The task: among 12 crystals that contain selenium, find one with a band gap of 1.072 eV, give or take 0.100 eV. Each candidate is calculated separately with HSE06, using VASP 6.6.1. All crystal structures were first relaxed with PBEsol, and the calculations were then done on those structures.

Each candidate's mean atomic mass is known in advance and listed here.

\begin{tabular}{lrr}
\hline
candidate & structure & mean atomic mass (u) \\
\hline
Ge3Sn2TeSe2S2 & Cm & 80.5 \\
Zn3SnSe2S2 & Cmm2 & 67.1 \\
Mg4TeSeS2 & R3m & 46.0 \\
Ga4Ag2As2Se3S & C2 & 76.1 \\
ZnSe & P6\_3/mmc & 72.2 \\
InAuSe2 & P3m1 & 117.4 \\
Na2CdSnSe4 & C2/m & 74.1 \\
GaSb3Te4Se2 & Cm & 110.3 \\
Sr3SeS2 & P-3m1 & 67.7 \\
MgCdSe2 & P3m1 & 73.7 \\
Bi4Te2Se & R-3m & 167.2 \\
MgZnSe2 & P3m1 & 61.9 \\
\hline
\end{tabular}

This trend holds for crystals that contain selenium in earlier results: a higher mean atomic mass mostly comes with a smaller band gap. It helps us decide which candidate to try.

Starting with Ge3Sn2TeSe2S2, we get 0.602 eV.

Since the result is too low, Zn3SnSe2S2 comes next. Its mean atomic mass of 67.1 u is lower. The calculation gives 0.993 eV.

So this crystal is the one we were looking for.